This section searches 15 crystals of two elements for one with a basal-plane Drude plasma energy of 6.004 eV. A deviation of 0.200 eV is allowed. Each candidate is calculated separately with PBE in FLEUR. These calculations start from structures that had already been relaxed with PBEsol. For each candidate, the Fermi velocity is already known from earlier work. The table shows these values.

| candidate | structure | mean Fermi velocity (×10⁵ m/s) |
|---|---|---|
| TiAl | WC type | 2.95 |
| CdPd | WC type | 7.92 |
| LiPd | WC type | 7.50 |
| AuPt | P4/mmm | 5.16 |
| NbRh | P4/mmm | 6.21 |
| NbIr | P4/mmm | 6.24 |
| ZnPt | P4/mmm | 11.73 |
| NiCu | R-3m | 3.52 |
| AgAu | P4/mmm | 12.06 |
| LiPt | WC type | 8.70 |
| HfH2 | I4/mmm | 5.04 |
| AlCu | WC type | 8.30 |
| TiH2 | I4/mmm | 2.52 |
| GaAg | WC type | 11.74 |
| RhRu | R-3m | 6.25 |

We use a trend to guide the search. For crystals of two elements, earlier results link a higher Fermi velocity to a higher basal-plane Drude plasma energy in most cases.

First, LiPd is calculated. The result is 7.300 eV. The last result is above the target. So I looked for a lower Fermi velocity. AuPt has a Fermi velocity of 5.16 ×10⁵ m/s and gives 7.163 eV. This result is too high. So the next candidate should have a lower Fermi velocity. I chose TiAl, with a Fermi velocity of 2.95 ×10⁵ m/s. It gives 5.122 eV. A straight line through the last two results puts the target at a Fermi velocity of about 3.91 ×10⁵ m/s. Of the remaining candidates, NiCu comes nearest, with 3.52 ×10⁵ m/s. It gives 5.892 eV. The target of 6.004 eV is met within the tolerance. The search over crystals took four runs.